**Determination of the thickness of a hydrogen-capped film with (11-20) faces that gives Si3Ge (R3m) a specified band gap**

For Si3Ge (R3m), the thickness of a hydrogen-capped film with (11-20) faces is varied until the calculated band gap equals 1.34 eV within 0.03 eV. All runs use PBE in CP2K. Prior to these calculations, all structures were relaxed with PBEsol. Only the following settings can be evaluated: 5.8, 7.8, 9.7 and 11.6 Å.

The starting point is 5.8 Å. The result there is 1.62 eV.

The first run used the setting at one end of the available range, and its result was too high. Only settings on one side therefore remain, and the next run uses 7.8 Å. It gives 1.33 eV.

This meets the tolerance, and the search is complete after two runs.